Using PBEsol in VASP 6.6.1, I calculated the transverse speed of sound for one candidate at a time, to find which of 10 crystals with the Heusler structure that contain iron reaches 4.142 km/s within 0.090 km/s.

For each candidate, the mean nearest-neighbour distance has been calculated previously and is given in the following table.

| candidate | mean nearest-neighbour distance (Å) |
|---|---|
| ZrFe2Sn | 2.67 |
| TaAlFe2 | 2.53 |
| MnAlFe2 | 2.43 |
| TaFe2W | 2.60 |
| NbAlFe2 | 2.53 |
| NbGaFe2 | 2.53 |
| FeOs2Sn | 2.68 |
| CrAlFe2 | 2.42 |
| VAlFe2 | 2.44 |
| HfVFe2 | 2.57 |

To choose the next candidate, I relied on earlier results for crystals with the Heusler structure that contain iron: those with a larger mean nearest-neighbour distance mostly show a lower transverse speed of sound.

I began with HfVFe2, whose transverse speed of sound came out as 2.336 km/s.

To bring the value up, the next crystal needed a smaller mean nearest-neighbour distance. I took CrAlFe2, with 2.42 Å, and the result was 4.090 km/s.

The search can stop here, as this crystal matches the target value, 4.142 km/s.